Which of 11 crystals of space group Pa-3 that contain selenium has a lattice parameter a of 6.29 Å, to within 0.04 Å? Each candidate is calculated in turn with PET-OMat-S in UPET 0.3.1.

The mean atomic mass of each candidate is already known and is listed below.

```
candidate,mean atomic mass (u)
CuSe2,73.8
OsSe2,116.1
CoSe2,72.3
NiSe2,72.2
MnSe2,71.0
RuSe2,86.3
FeSe2,71.3
CdSe2,90.1
SnSe2,92.2
MgSe2,60.7
ZnSe2,74.4
```

Earlier results for crystals of space group Pa-3 that contain selenium show that those with a higher mean atomic mass mostly have a larger lattice parameter a, which guides the choice of candidate.

1. The first calculation, for ZnSe2, gives a lattice parameter a of 6.38 Å.
2. Since this lies above the target, the next candidate is FeSe2, with a lower mean atomic mass of 71.3 u. It gives 5.76 Å.
3. The value is below the target. The next candidate has a higher mean atomic mass: CuSe2, at 73.8 u, which gives 6.15 Å.

Search closed after three runs. On the evidence gathered, the wanted mean atomic mass should lie between 73.8 u and 74.4 u. None of the candidates not yet calculated falls in that window. Of those calculated, ZnSe2 came nearest, at 6.38 Å.